A screen of crystals of space group I4_1md for a chosen elastic constant C44

Which of 9 crystals of space group I4_1md has an elastic constant C44 of 49.5 GPa, within 3.0 GPa? The elastic constant C44 is calculated for one candidate at a time with PET-OMat-S in UPET. For each candidate, the volume per atom is already known from previous calculations and is listed below.

| candidate | volume per atom (Å³) |
|---|---|
| ScTaO4 | 12.2 |
| WP | 14.7 |
| TaAs | 17.6 |
| TaP | 15.9 |
| HfNbCN | 11.7 |
| ZrNbCN | 11.9 |
| HfVO4 | 11.5 |
| TiNbCN | 10.6 |
| LaInAs | 28.5 |

Earlier results for crystals of space group I4_1md show that those with a larger volume per atom mostly have a lower elastic constant C44. The next candidate is chosen with this in mind.

1. The first crystal to be calculated is ZrNbCN, and the result is 128.5 GPa.
2. To bring the value down, the next candidate should have a larger volume per atom. The choice is LaInAs, at 28.5 Å³, which gives 15.7 GPa.
3. Since the value is too low, a candidate with a smaller volume per atom is chosen next. This is TaAs, whose volume per atom is 17.6 Å³, and its result is 98.7 GPa.

With the results at hand and the rule that steered the search, a suitable crystal would have a volume per atom somewhere between 17.6 Å³ and 28.5 Å³. Among the candidates not yet tried, none lies in that range, and the search is closed after three runs. For reference, the closest value found was 15.7 GPa, obtained for LaInAs.